The task was to find the biaxial strain in the (0001) plane that brought the density of BiFeO3 (R3c) to 8.52 g/cm³, within 0.01 g/cm³. Each run was a PBEsol calculation done in VASP 6.6.1. We could only run calculations at -1.5, -0.75, 0, +0.75 and +1.5 %, so we limited the search to these settings.

At 0 %, the first calculation gave 8.59 g/cm³. At this point the value was too high. We knew that stretching a crystal usually lowers its density, so we chose +1.5 % as the next setting, on the side that this pointed to. It gave 8.44 g/cm³. From the last two points, a straight line gave about +0.70 % for the target. The nearest available setting was +0.75 %. It gave 8.51 g/cm³. This met the target of 8.52 g/cm³ within the tolerance, so we stopped.